At which pressure does the Drude plasma energy of Al (fcc) reach 12.534 eV, within 0.020 eV? I answer this with r2SCAN calculations in the unnamed code. Runs are available at 0, 5, 10, 15 and 20 GPa and at no other setting.

My first run, at 0 GPa, gives 12.341 eV. My first run already used a setting at one end of the range, and its value came out too low. That leaves only settings on one side, so I try 10 GPa next. It gives 12.421 eV.

A straight line through the last two runs reaches the target at about 24.1 GPa. The nearest setting available is 20 GPa, and it gives 12.671 eV. Drawing a straight line through the last two results, I expect the target near 14.5 GPa. I run the closest available setting, 15 GPa, and get 12.532 eV. This meets the target of 12.534 eV within the tolerance, and the search stops.